### Screening crystals of space group P4_2nm that contain fluorine for a target lattice parameter a

Question: which of 15 crystals of space group P4_2nm that contain fluorine has a lattice parameter a of 4.76 Å, within 0.02 Å? The lattice parameter a is calculated for one candidate at a time with PBE+U in VASP 6.6.1.

Each candidate's mean atomic mass is available beforehand, as listed here.

| candidate | mean atomic mass (u) |
|---|---|
| LiMnCuF6 | 26.60 |
| NaMnRhF6 | 32.76 |
| LiMnCrF6 | 25.32 |
| MnNiCuF6 | 32.35 |
| LiFeCuF6 | 26.70 |
| LiCo2F6 | 26.53 |
| VInCoF6 | 37.63 |
| CoNiF6 | 28.95 |
| LiMnRhF6 | 30.98 |
| CoAgRhF6 | 42.63 |
| NaMnCoF6 | 27.87 |
| NaNi2F6 | 28.26 |
| LiNi2F6 | 26.48 |
| MnCuF6 | 29.06 |
| VMnAuF6 | 46.32 |

Earlier results for crystals of space group P4_2nm that contain fluorine show that those with a higher mean atomic mass mostly have a larger lattice parameter a. This guides the choice of candidates.

First up is LiMnCuF6, at 4.63 Å. With the result too low, the search moves to LiMnRhF6, whose mean atomic mass is 30.98 u, a higher value. It yields 4.82 Å. On a linear estimate, the target corresponds to a mean atomic mass of about 29.60 u. Running MnCuF6, the closest remaining candidate at 29.06 u, gives 4.77 Å. Since this crystal fits, the search stops after three runs.